We want the biaxial strain in the (001) plane that brings the mean nearest-neighbour distance of ZnCuAs (half-Heusler) to 2.521 Å, with a tolerance of 0.001 Å. To find it, we run calculations with PET-MAD-S 1.6 in UPET 0.3.1 at several settings. Only the settings -2, -1, 0, +1 and +2 % are open to us, so we work with these.

Our first try is at 0 %, and it comes out at 2.523 Å. The current value is too high, and stretching a crystal usually moves its atoms apart. Both together point to −2 % as the next setting. Running it gives 2.518 Å. Drawing a straight line through the last two points, we expect the target near −0.8 %. We run the closest setting, −1 %, and get 2.521 Å. This meets the target of 2.521 Å within the tolerance, which took three runs in all.